Locating the target maximum atomic spin moment in a screen of crystals of the Cu3Au type

We look for a crystal among 10 crystals of the Cu3Au type with a maximum atomic spin moment of 0.57 μB, to within 0.10 μB. Each run covers one candidate, with PBEsol in FLEUR MaX-R8.1. The structures used here had been relaxed with PBE.

The density of states near the Fermi level of each candidate is known from earlier calculations:

```json
[
  {"candidate": "VPd3", "DOS within 0.2 eV of the Fermi level (states/eV per atom)": 1.21},
  {"candidate": "Fe3Ni", "DOS within 0.2 eV of the Fermi level (states/eV per atom)": 1.26},
  {"candidate": "Ni3Pd", "DOS within 0.2 eV of the Fermi level (states/eV per atom)": 1.72},
  {"candidate": "MnNi3", "DOS within 0.2 eV of the Fermi level (states/eV per atom)": 1.07},
  {"candidate": "Ni3Au", "DOS within 0.2 eV of the Fermi level (states/eV per atom)": 1.76},
  {"candidate": "Fe3Pd", "DOS within 0.2 eV of the Fermi level (states/eV per atom)": 1.13},
  {"candidate": "MnPt3", "DOS within 0.2 eV of the Fermi level (states/eV per atom)": 0.82},
  {"candidate": "Fe3Pt", "DOS within 0.2 eV of the Fermi level (states/eV per atom)": 1.13},
  {"candidate": "MnZn3", "DOS within 0.2 eV of the Fermi level (states/eV per atom)": 0.58},
  {"candidate": "GaNi3", "DOS within 0.2 eV of the Fermi level (states/eV per atom)": 1.06}
]
```

Earlier results for crystals of the Cu3Au type show that those with a higher density of states near the Fermi level mostly have a smaller maximum atomic spin moment. This guides the choice. Starting with Fe3Pt, we obtain a maximum atomic spin moment of 2.75 μB. Since the value is too high, we pick Ni3Au, whose density of states near the Fermi level is higher at 1.76 states/eV per atom. The result is 0.56 μB. This crystal fits the target within tolerance, so the search stops here.